Using PBEsol in VASP 6.6.1, I search for the biaxial strain in the (001) plane at which the density of Al8SbAs7 (Pm) equals 3.758 g/cm³, within 0.009 g/cm³. For this question, I am limited to -1, 0, +1 and +2 %.

At 0 % the calculation gives 3.784 g/cm³. My result is too high at this point. Since stretching a crystal usually lowers its density, the next setting should be +1 %. It gives 3.741 g/cm³. The search ends without a match. 0 % and +1 % are neighbouring settings whose results bracket 3.758 g/cm³, yet both miss the tolerance. I report +1 % as the closest, at 3.741 g/cm³, and a linear interpolation puts the target near +0.6 %.